Which of 12 crystals that contain cadmium has a band gap of 3.8 eV, within 0.2 eV? We answer this one candidate at a time. Each calculation uses r2SCAN in VASP. The geometry of each crystal was first relaxed with PBEsol.

Below, each candidate appears with its known mean atomic mass.

| candidate | mean atomic mass (u) |
|---|---|
| CdFeTeS (Pmmm) | 82 |
| Y2In3Cd3 (P-6m2) | 107 |
| K2CdSe2O6 (R-3m) | 40 |
| CaMg2CdS4 (Cm) | 41 |
| Sc2CdSnO6 (P-6m2) | 42 |
| CdBi2O6 (P-31m) | 70 |
| Zn5Cd3S8 (P3m1) | 58 |
| MgCdS2 (P3m1) | 50 |
| Li6CdCl8 (Fm-3m) | 29 |
| RbCdF3 (cubic perovskite) | 51 |
| MgCdAg2 (Heusler) | 88 |
| CdHgSn2Te4 (Cm) | 133 |

Among crystals that contain cadmium, a higher mean atomic mass mostly goes with a smaller band gap. Earlier results show this. We use it to pick the next candidate. K2CdSe2O6 is calculated first. Its band gap is 4.5 eV. This is too high. So a crystal with a higher mean atomic mass comes next. That is RbCdF3, with a mean atomic mass of 51 u. It gives 3.9 eV. This crystal fits. The search is complete after two runs.